Minimum optical phonon frequency across crystals of space group Cm: a targeted search

Aim: to find which of 9 crystals of space group Cm has a minimum optical phonon frequency of 42.27 cm⁻¹, within 4.00 cm⁻¹. The minimum optical phonon frequency is calculated with PET-MAD-S 1.6 in UPET, one candidate at a time.

The table below lists the mean nearest-neighbour distance of each candidate, taken from earlier calculations.

| candidate | mean nearest-neighbour distance (Å) |
|---|---|
| Zn7Te5SeS | 2.5206 |
| AlIn4Sb3As2 | 2.6328 |
| HfTiCN | 2.1785 |
| Al4Ga2Sb5As | 2.6015 |
| Y3Sc2GaN6 | 2.2403 |
| HfW2MoSi5 | 2.5632 |
| Al3GaIn2N6 | 1.9400 |
| HfNb2MoN4 | 2.1841 |
| Ga5InSb6 | 2.6685 |

Within crystals of space group Cm, the mean nearest-neighbour distance and the minimum optical phonon frequency have so far tended to move in opposite directions, those with a larger mean nearest-neighbour distance mostly having a lower minimum optical phonon frequency. This informs the selection. The search starts with Al3GaIn2N6, which gives 99.01 cm⁻¹. Above target. Next: Y3Sc2GaN6, larger mean nearest-neighbour distance (2.2403 Å). Result: 72.09 cm⁻¹. Linear estimate from the last two results: a mean nearest-neighbour distance of about 2.5730 Å. The closest candidate left is HfW2MoSi5, at 2.5632 Å, which gives 99.95 cm⁻¹. Against the rule of thumb, HfW2MoSi5 lies further from the target than before. The mean nearest-neighbour distance evidently does not decide the matter alone, and the search goes on. Since the value lies above the target, Ga5InSb6 is chosen for its larger mean nearest-neighbour distance of 2.6685 Å. Its result is 42.42 cm⁻¹. This crystal is therefore the one sought, and no further candidates are examined.